We want to find the strain along [001] under uniaxial stress at which the volume per atom of Sc4CoIr7 (C2/m) comes to 16.05 Å³, to within 0.01 Å³, using PBEsol calculations in the unnamed code. The calculations can be done at 0, +0.8, +1.6 and +2.4 % and at no other settings.

The first run, at 0 %, gives 15.93 Å³.

Our current value was too low. Physics helps here: stretching a crystal usually gives it more volume. That fixes the side of the next setting, +0.8 %, and the run there gave 15.98 Å³.

A linear estimate from the two most recent runs gives about +1.92 %. The nearest available setting is +1.6 %, which yields 16.04 Å³.

This lies close enough to the target value of 16.05 Å³, so no further runs are needed.